The question is which of 10 crystals that contain selenium has a density of 4.596 g/cm³, within 0.100 g/cm³. I calculated candidates one at a time using AM05 in SIESTA 5.4.2. The candidates, with their known mean atomic mass:

| candidate | mean atomic mass (u) |
|---|---|
| Mg2SeS (P-4m2) | 39.91 |
| Pb2SeS (R-3m) | 131.36 |
| Mg3Te2Se (P-3m1) | 67.85 |
| RbNaSeO4 (P-3m1) | 35.92 |
| Zn2SeS (R3m) | 60.45 |
| MgCd3Te2Se2 (P3m1) | 96.83 |
| CsNaSeO4 (P-3m1) | 42.70 |
| KNaSeO4 (P-3m1) | 29.29 |
| K6SeC (P-6m2) | 40.70 |
| Cd2SeS (P3m1) | 83.96 |

The choice follows a trend seen earlier among crystals that contain selenium, where a higher mean atomic mass mostly goes with a higher density.

First candidate: Mg2SeS, with 2.656 g/cm³. Below the target, so I went to a higher mean atomic mass. Cd2SeS (83.96 u) gives 5.137 g/cm³. By a straight line through the two latest results, the target lies near a mean atomic mass of 74.35 u. So next is Mg3Te2Se, at 67.85 u: 4.611 g/cm³. This is the crystal I was looking for, so the search ends here.